Tuning the minimum optical phonon frequency of SnO (P4/nmm) by adjusting the biaxial strain in the (001) plane

The question is simple: for which biaxial strain in the (001) plane does the minimum optical phonon frequency of SnO (P4/nmm) come to 109.8 cm⁻¹, within a margin of 0.4 cm⁻¹? Calculations with rVV10 in the unnamed plane-wave code supply the answer. The calculations can only be run at a fixed set of settings, however: -2, -1, 0, +1 and +2 %.

The opening run is made at 0 % and returns 107.8 cm⁻¹. The value falls short of the target. With only one point, the direction is not yet clear, so we try +1 % next, which yields 105.5 cm⁻¹. The linear estimate from the two latest runs is about -0.9 %. Running at -1 %, the nearest possible setting, gives 109.9 cm⁻¹. With 109.9 cm⁻¹ at -1 %, the target is met, after three runs in all.